Sought: the biaxial strain in the (010) plane that gives Ba2LaRuO6 (P-1) a volume per atom of 15.334 Å³ ± 0.020 Å³. Method: PBEsol. Program: GPAW 26.7.0. Calculations are available only at -2.4, -1.6, -0.8 and 0 %.

Run 1: −2.4 %, result 15.173 Å³. The result is too low. The next setting, −1.6 %, was taken on the side indicated by the fact that stretching a crystal usually gives it more volume. It gave 15.275 Å³. A straight line through the last two results puts the target near −1.14 %. At −0.8 %, the nearest setting available, the value is 15.369 Å³. The search ends without a match. Settings −1.6 % and −0.8 % are neighbours and their results enclose 15.334 Å³, yet both fall outside the tolerance. Closest: −0.8 %, 15.369 Å³. Interpolated setting for the target: about −1.10 %.